Our aim was to identify, among 16 crystals of three elements, a crystal with an electronic permittivity of 4.2 to within 0.2. Each candidate's electronic permittivity was calculated in turn with r2SCAN+D3(BJ) in the unnamed code.

Previous calculations provide the band gap for all candidates, which are summarised in the table that follows.

\begin{tabular}{lr}
\hline
candidate & band gap (eV) \\
\hline
CuScO2 (R-3m) & 2.458 \\
Ga2InN3 (Cmc2\_1) & 1.438 \\
Al3AsP2 (P3m1) & 1.681 \\
SrTiO3 (cubic perovskite) & 2.282 \\
MgGeP2 (I-42d) & 1.690 \\
B2AsP (Cm) & 1.221 \\
BaSr2O3 (Cmcm) & 3.186 \\
ScNbO4 (P2/c) & 4.008 \\
NbBO4 (I4\_1/amd) & 3.151 \\
MgGeO3 (Cmcm) & 3.782 \\
HfCdO3 (R-3) & 3.626 \\
MgHfO3 (R-3) & 5.621 \\
SnSiO4 (Cmmm) & 3.111 \\
LiNbO3 (R-3) & 4.419 \\
Be2IBr3 (Cm) & 5.424 \\
HfSiSe4 (I4\_1/amd) & 1.148 \\
\hline
\end{tabular}

For crystals of three elements, previous results indicate that the electronic permittivity tends to be lower where the band gap is larger, and the choice of the next candidate followed this trend. Our starting point was NbBO4, for which the calculation gave 5.5. The result was too high. We therefore chose a candidate with a larger band gap, ScNbO4 with 4.008 eV, and obtained 5.0. Drawing a straight line through the two most recent results points to a band gap of roughly 5.379 eV. Among the candidates left, Be2IBr3 lies closest, at 5.424 eV, and its calculation returned 3.1. The last two results, joined by a straight line, suggest a band gap of about 4.604 eV. The nearest remaining candidate is LiNbO3 (4.419 eV), for which we found 4.2. That matches the target of 4.2, and the search was complete.